Target: minimum direct gap of 1.650 eV, tolerance 0.100 eV, among 13 crystals that contain lead. Minimum direct gap is computed per candidate, using PBEsol in Quantum ESPRESSO. For each candidate, mean nearest-neighbour distance is already known from earlier calculations:

| candidate | structure | mean nearest-neighbour distance (Å) |
|---|---|---|
| CdPb3Se4 | R-3m | 2.9644 |
| Pb5Se4S | R3m | 2.8141 |
| ZrPb3O5 | I4/mcm | 2.1994 |
| ZnPbS2 | Cm | 2.4061 |
| NbInPb2O6 | P4/mmm | 2.1485 |
| MgPbSeS | P-6m2 | 2.7976 |
| TaPbSbO6 | F-43m | 2.0626 |
| Pb2SeS | C2/m | 2.9784 |
| SnPbO3 | Amm2 | 2.1066 |
| PbSO3 | P2_1/m | 1.7505 |
| SnPbTe2 | R-3m | 3.1617 |
| HgPbSeS | Pmm2 | 2.6575 |
| Rb2GePbO4 | C2 | 2.1183 |

Earlier results on crystals that contain lead show a trend: where mean nearest-neighbour distance is larger, minimum direct gap is mostly smaller. Candidates are chosen with this in mind.

Run 1, PbSO3: 3.260 eV. This is too high, so a crystal with a larger mean nearest-neighbour distance comes next: ZnPbS2, whose mean nearest-neighbour distance is 2.4061 Å. It gives 1.493 eV. A straight line through the last two results puts the target at a mean nearest-neighbour distance of about 2.3478 Å. Closest remaining: ZrPb3O5 (2.1994 Å), giving 1.630 eV. Match found after three runs: this is the crystal that was sought.